For ZrCuSiAs (P4/nmm), which biaxial strain in the (001) plane gives an in-plane stress of 3.9 GPa within 0.5 GPa? Calculations with PBEsol in VASP 6.6.1 decide. Restriction: the setting is limited to -2, -1, +1 and +2 %.

First run, at −2 %: −5.6 GPa. The value so far is too low. Since more stretching needs more tensile stress, the next setting is +1 %, on the side this indicates. It gives 2.5 GPa.

The last step went the right way but not far enough, so +2 %, further on, is next. It gives 4.8 GPa. Between +1 % and +2 % there is no further setting, and the target of 3.9 GPa lies between their results. Neither result is within the tolerance. The best available is +2 %, which gives 4.8 GPa. Interpolating linearly gives an estimate of about +1.6 % for the target.